Setting the minimum direct gap of CdS (wurtzite) by means of the thickness of a film with (10-10) faces

To find the thickness of a film with (10-10) faces that gives CdS (wurtzite) a minimum direct gap of 1.467 eV within 0.040 eV, I ran a series of revPBE calculations with GPAW 26.7.0. I took the structures from an earlier relaxation with PBE. I could run the calculations only at the following settings: 3.6, 7.3, 10.9 and 14.6 Å.

The first run, at 3.6 Å, gave 2.218 eV. Since the first result, taken at the outermost setting, was too high, only one direction was left to explore. The next run used 10.9 Å and returned 1.558 eV. The change was in the right direction but too small. A run at 14.6 Å gave 1.461 eV. This is within the tolerance, so the search ended there after three runs.

All of the calculations discussed above are summarised in the following table in order of execution.

```
thickness (Å)  minimum direct gap (eV)
3.6                              2.218
10.9                             1.558
14.6                             1.461
```